The mean nearest-neighbour distance of crystals of space group P4/nmm: a search for a target value

Our goal is a mean nearest-neighbour distance of 3.097 Å, within 0.030 Å, and the candidates are 14 crystals of space group P4/nmm. Each is calculated separately with WC using GPAW 26.7.0.

Below, the candidates are listed together with their mean atomic mass, which is already known.

```
candidate  mean atomic mass (u)
KCaBi                      96.1
LiBe2Ge2                   34.0
BaMgSi                     63.2
KMgSb                      61.7
TiAl                       37.4
PtRh                      149.0
BaIF                       94.4
NaMgSb                     56.4
TiSi                       38.0
RbMnBi                    116.5
WO3                        58.0
Bi                        209.0
Be2CdGe2                   55.1
CaBe2Ge2                   40.7
```

For crystals of space group P4/nmm, earlier results suggest that the mean atomic mass and the mean nearest-neighbour distance tend to rise together: a higher mean atomic mass mostly comes with a larger mean nearest-neighbour distance. This guides the choice of candidates.

For the first candidate, NaMgSb, the mean nearest-neighbour distance is found to be 2.981 Å. Being below the target, the result points toward a higher mean atomic mass, so we calculate BaMgSi (63.2 u) and find 3.010 Å. Because the last value is too low, the next candidate should have a higher mean atomic mass. BaIF, at 94.4 u, is chosen and yields 2.969 Å. BaIF brings the value further from the target, contrary to the guide. The mean atomic mass is therefore not all that counts, and the search continues. Since the value lies below the target, we turn to a crystal with a higher mean atomic mass, namely RbMnBi with 116.5 u, and obtain 3.112 Å. This is within the tolerance around the target of 3.097 Å, so the crystal sought has been found.